Finding the shear strain between [001] and [010] that gives FeCoNiPt (Pmmm) its desired mean nearest-neighbour distance

The aim here is to find the shear strain between [001] and [010] at which FeCoNiPt (Pmmm) attains a mean nearest-neighbour distance of 2.488 Å, to within 0.003 Å. The answer comes from calculations with EAM, run in LAMMPS 22 Jul 2025. Within this study, a crystal can be computed at 0, +1.8, +3.6 and +5.4 % only.

The first run, at 0 %, gives 2.544 Å. Since the first run already used an extreme setting and its result came out too high, there was no choice about the direction of the next step. That step was +3.6 %, with a result of 2.512 Å. Drawing a straight line through the last two points places the target near +6.3 %. The run is made at +5.4 %, the nearest possible setting, and returns 2.489 Å. The result falls within the tolerance, which concludes the search.